We look for a crystal among 13 crystals of space group R3m whose band gap is 0.83 eV, to within 0.05 eV. Each candidate is calculated in turn with r2SCAN+rVV10, using the unnamed code. Earlier calculations provide the formation energy for every candidate, as summarised below.

| candidate | formation energy (eV/atom) |
|---|---|
| MoSeS | -0.906 |
| In4Se3S | -0.669 |
| SiPbTeC | 0.577 |
| Si3Ge2Sn2C3 | 0.340 |
| WSe2 | -0.613 |
| ZrSi6C7 | -0.246 |
| MoTe2 | -0.302 |
| ZnSiSb2 | 0.081 |
| WS2 | -0.993 |
| GeBiSbS4 | -0.324 |
| WO2 | -2.094 |
| Hg2Pb2SeS3 | -0.313 |
| ZrTiPb2O6 | -2.678 |

Among crystals of space group R3m, a higher formation energy has mostly gone together with a smaller band gap in earlier results. The search uses this as a guide.

The first candidate is GeBiSbS4, and its band gap comes out as 0.27 eV. The result lies below the target. We therefore move to a lower formation energy and calculate MoSeS (-0.906 eV/atom), which yields 0.94 eV. From a linear estimate through the last two results, the target lies near a formation energy of -0.810 eV/atom. The closest remaining candidate is In4Se3S, at -0.669 eV/atom, which gives 0.83 eV. This is the crystal that was looked for, so the search ends here.